The band gap of AlInAs2 (P-4m2) is to reach 1.55 eV, within 0.01 eV, by a suitable choice of biaxial strain in the (001) plane. Calculations with B3PW91 in PySCF find it. The structures had been relaxed beforehand with a different method, PBE. Only the settings -1, 0, +1 and +2 % can be used for runs.

The first run, at 0 %, gives 1.53 eV.

One run below the target fixes no direction, so a second is made at +1 %, giving 1.49 eV.

Wrong direction. Going to -1 %, on the other side, gives 1.56 eV.

This is within the tolerance, and the search stops here, after three runs.